Using the pressure to bring the lattice parameter a of BaPbH6 (R-3m) to a wanted value

The task in this exercise is to find the pressure that brings the lattice parameter a of BaPbH6 (R-3m) to 6.96 Å, to within 0.03 Å, using PBEsol as implemented in GPAW. Calculations are available only at the following settings: 0, 4, 8, 12 and 16 GPa.

The first run, at 0 GPa, gives 7.22 Å. So far the result is too high. We know that pressure usually shortens the lattice parameters. Following that, the next run uses 8 GPa and yields 6.78 Å. The linear estimate from the last two runs is about 4.7 GPa. Taking the nearest setting, 4 GPa, we find 6.96 Å. That value lies close enough to the target of 6.96 Å, and the search stops after three runs.